For Ta3SnS6 (P6_3/mcm), I searched for the biaxial strain in the (0001) plane that gives a mean nearest-neighbour distance of 2.5076 Å within 0.0010 Å, using calculations with PBE in VASP 6.6.1. The settings available to me were -3, -2, -1 and 0 %, and no others.

The first calculation was at −1 %, and the result was 2.5152 Å. The value so far was too high. Since stretching a crystal usually moves its atoms apart, I moved to −3 %, which gave 2.5015 Å.

A linear estimate from the last two runs put the target at about −2.1 %. I could not use that value exactly, so I ran −2 % instead and obtained 2.5081 Å. Since this lies within the tolerance, I took it as the final result and stopped.